Using UPET 0.3.1 with PET-OMat-S, we search for the share of Sc replaced by Ti that gives ScN (rock salt) a lattice parameter a of 4.38 Å, accepting any result within 0.01 Å of this value. The setup permits computations at 0, 25, 50, 75 and 100 %, and no further settings are included in the series.

The search opens with a run at 0 %, which gives 4.52 Å. The extreme setting used in the first run produced a value that was too high, which leaves only one side of the range open. The run with 25 % follows and gives 4.44 Å.

From a straight line through the last two points, the target should lie at about 44 %. The closest setting that can be used is 50 %, which yields 4.38 Å. Since this falls inside the tolerance, the search ends, after three runs in total.